Finding the share of Sr replaced by Ba that gives Sr2ZnS3 (Pnma) a set mean nearest-neighbour distance

UPET calculations with PET-MAD-S 1.6+D3(BJ) guide the search. The target is a mean nearest-neighbour distance of 2.556 Å for Sr2ZnS3 (Pnma), within 0.003 Å. We vary the share of Sr replaced by Ba. We restrict the search to the settings we can compute, which are 0, 12.5, 62.5, 87.5 and 100 %.

We start at 62.5 %. The result is 2.588 Å.

This is above the target. We do not yet know the direction, so a second run at 12.5 % follows. It yields 2.556 Å. This lies within the tolerance of the target, so the search ends.